The task is to find, among 17 sheets that contain chlorine, a crystal whose electron affinity is 1.197 eV within 0.100 eV. We use HSE06@PBE in GPAW and calculate one candidate after the other. The structures used here come from an earlier relaxation with PBE+D3(BJ).

We start from the band gap of each candidate, which earlier calculations provide. The values are collected below.

| candidate | form | band gap (eV) |
|---|---|---|
| ZnCd2Cl6 | single layer | 5.37 |
| Cd2HgCl6 | single layer | 4.21 |
| PdPtCl4 | 2 layers | 2.44 |
| AlAgCl4 | 2 layers | 4.65 |
| NbS2Cl2 | single layer | 2.52 |
| LiGaCl4 | 2 layers | 4.54 |
| BiClO | 2 layers | 3.67 |
| ZnCl2 | 4 layers | 5.78 |
| CdCl2 | 5 layers | 4.84 |
| GaTeCl | 2 layers | 2.94 |
| YCl3 | 2 layers | 6.41 |
| Re3Se4Cl | 2 layers | 1.75 |
| ZnCdCl4 | 2 layers | 5.21 |
| Ga2Te2ICl | 2 layers | 2.44 |
| ZrCl2 | 2 layers | 1.44 |
| BeCl2 | 4 layers | 7.22 |
| CaMgCl4 | 2 layers | 6.85 |

Earlier results tell us something useful here: among sheets that contain chlorine, the electron affinity is mostly smaller when the band gap is larger. The choice of candidates follows this trend.

First we calculate ZnCd2Cl6 and obtain 3.497 eV.

Since we are above the target, we move to a larger band gap and try BeCl2, with a band gap of 7.22 eV. This gives 1.247 eV.

That meets the target of 1.197 eV within the tolerance, so this is the crystal we wanted.